This brief searches 10 crystals of three elements for a band gap of 1.84 eV within 0.10 eV. Candidates are calculated one by one with HSE06 in VASP. Each structure had first been relaxed with PBEsol. Known values of mean atomic mass for all candidates are as follows.

```
candidate              mean atomic mass (u)
TaSbO5 (Amm2)                            55
CdHg5Sb4 (P-42m)                        160
K3LiGe4 (Pnma)                           52
ScTaO4 (Pc)                              48
CdHg2Te3 (Imm2)                         149
LuPtBi (half-Heusler)                   193
InBN2 (P3m1)                             38
Ti3SiSe8 (C2/m)                          67
Ga2SbP (I-42d)                           73
GaCuCl4 (Cmmm)                           46
```

Earlier results suggest that, within crystals of three elements, the band gap is mostly smaller where the mean atomic mass is higher. This informs the next choice. The search starts with Ti3SiSe8, which gives 0.00 eV. Too low, so the search moves to a lower mean atomic mass and takes InBN2, with 38 u. The result is 1.90 eV. This crystal is the one sought, and the search ends.